## Finding the biaxial strain in the (001) plane at which HfCo2Si2 (I4/mmm) reaches a given mean nearest-neighbour distance

The problem is to find the biaxial strain in the (001) plane at which the mean nearest-neighbour distance of HfCo2Si2 (I4/mmm) reaches 2.3677 Å, within 0.0020 Å. Calculations with PBEsol in SIESTA are used to answer it. The search is restricted to the settings at which runs can be performed, namely -2.4, -1.2, 0, +1.2 and +2.4 %.

At 0 %, the initial run gives 2.3472 Å. Because stretching a crystal usually moves its atoms apart, a result that is too low tells us on which side of the current setting to look. The next run uses +1.2 % and yields 2.3581 Å.

Drawing a straight line through the two most recent points, we expect the target at roughly +2.3 %. The closest setting we can use is +2.4 %. It gives 2.3686 Å. The result is within the tolerance, so the target of 2.3677 Å is met and no further runs are needed.